### Looking among crystals that contain titanium for a given density of states near the Fermi level

I go through 15 crystals that contain titanium one by one, calculating the density of states near the Fermi level with vdW-DF-cx in VASP, until one is within 0.05 states/eV per atom of 1.39 states/eV per atom. I collect the mean nearest-neighbour distance of each candidate from earlier calculations in the table below.

| candidate | structure | mean nearest-neighbour distance (Å) |
|---|---|---|
| Ti3Te5Se | R3 | 2.6574 |
| HfTi2NbN4 | P-6m2 | 2.1562 |
| Ti2Pd | P4/nmm | 2.6594 |
| TiRu | CsCl type | 2.6412 |
| Hf2TiN3 | P-3m1 | 2.1971 |
| Hf2TiC3 | P-3m1 | 2.2498 |
| Ti3Au | Cu3Au type | 2.8449 |
| Ti2AlC | P6_3/mmc | 2.2915 |
| TiCo | CsCl type | 2.5476 |
| TiTaN2 | P-6m2 | 2.1745 |
| TiTaSe4 | P-6m2 | 2.5793 |
| TiMo | CsCl type | 2.7102 |
| TiSeS | P3m1 | 2.4523 |
| Ti2SnC | P6_3/mmc | 2.3321 |
| Ti3MoSi2 | P-3m1 | 2.5698 |

My choice follows earlier results for crystals that contain titanium, in which a larger mean nearest-neighbour distance mostly came with a higher density of states near the Fermi level. First candidate: HfTi2NbN4. Its density of states near the Fermi level comes out as 0.43 states/eV per atom. That is below the target. I move to a larger mean nearest-neighbour distance and take TiTaSe4 (2.5793 Å), which gives 0.66 states/eV per atom. The result is too low. Next is Ti3Au, with a mean nearest-neighbour distance of 2.8449 Å, which is larger. It gives 1.60 states/eV per atom. A straight line through the last two results puts the target at a mean nearest-neighbour distance of about 2.7856 Å. Of the candidates left, TiMo is nearest (2.7102 Å), and it gives 1.70 states/eV per atom. The result for TiMo moved away from the target, against the rule of thumb, so mean nearest-neighbour distance is not all that counts. I carry on. Since the value is too high, I pick Ti3Te5Se, whose mean nearest-neighbour distance is smaller at 2.6574 Å. Result: 0.47 states/eV per atom. The linear estimate from the last two results is a mean nearest-neighbour distance of roughly 2.6969 Å. The closest remaining candidate is Ti2Pd, at 2.6594 Å. Result: 1.39 states/eV per atom. This is the crystal sought. Search finished after six runs.